We want the lattice parameter b of TaW2MoN4 (Amm2) to come to 5.7940 Å, give or take 0.0020 Å, and we look for the share of N replaced by C that does this. Each run is a PET-OMat-S calculation in UPET. The available settings are 0, 8.33, 12.5 and 25 %, and no others can be used for a run.

At 12.5 %, the starting point, the result is 5.8003 Å.

The value is above the target, but one run does not show the direction. So we try 0 %, which gives 5.7794 Å.

From the last two runs, a straight line suggests 8.7 %. We take the nearest available setting, 8.33 %, and obtain 5.7928 Å.

With this, we are within the tolerance of the target, and no further runs are needed.